Calculations with rSCAN in VASP are used to determine the biaxial strain in the (001) plane at which KTcO4 (I4_1/a) attains a density of 3.32 g/cm³, to within 0.01 g/cm³. Runs are possible at no settings other than -1.6, -0.8, 0, +0.8 and +1.6 %, so the question can be answered only to within the spacing of this set.

The search opens with a run at 0 %, which gives 3.35 g/cm³. It is known that stretching a crystal usually lowers its density. With the current value too high, this fixes the side on which the search must continue, and the run with +0.8 % returned 3.32 g/cm³. This lies within the tolerance, and the search ends here.